The question is which of 9 crystals of space group P3m1 has an elastic constant C13 of 102 GPa, to within 2 GPa. We answer it with SevenNet-0+D3(BJ) calculations in SevenNet, one candidate at a time. The following table gives the volume per atom of each candidate as obtained in earlier calculations.

| candidate | volume per atom (Å³) |
|---|---|
| Zn4TeSe3 | 24.1 |
| MgZnCd2S4 | 23.0 |
| LaLuY2O6 | 13.9 |
| MgZnCd2Se4 | 26.5 |
| Al3SbAs2 | 24.7 |
| LaLuO3 | 14.4 |
| MgZnCd2O4 | 14.2 |
| HfPtSnSe6 | 23.5 |
| BaInAs | 31.9 |

Among crystals of space group P3m1, a larger volume per atom mostly goes with a lower elastic constant C13 in earlier results. We use this trend to choose the next candidate. The first candidate, Zn4TeSe3, gives 40 GPa. This is too low, so we turn to a crystal with a smaller volume per atom: LaLuY2O6, with 13.9 Å³, gives 102 GPa. With this result, the search finds the crystal that matches the target of 102 GPa.